# Search among crystals of space group C2/m for a target band gap

The aim is to find, among 10 crystals of space group C2/m, one with a band gap of 1.47 eV, within 0.04 eV. Candidates are calculated one after the other with r2SCAN+D3(BJ) in GPAW.

Candidates, with their mean atomic mass as already known:

| candidate | mean atomic mass (u) |
|---|---|
| In3Te4 | 122 |
| HfSn2S6 | 68 |
| Ti2Sn3Se10 | 83 |
| RuSe4 | 83 |
| MoTeSe | 101 |
| TaSn3Se8 | 97 |
| PdBi2 | 175 |
| TeCl | 82 |
| MoSeS | 69 |
| Sb2S2O | 65 |

For crystals of space group C2/m, earlier results link a higher mean atomic mass to a smaller band gap in most cases. Candidates are chosen with this in mind. The search starts with HfSn2S6, which gives 1.04 eV. The result falls short of the target. Next comes Sb2S2O, whose mean atomic mass is lower at 65 u. Result: 1.45 eV. This crystal is the one sought, and the search stops after two runs.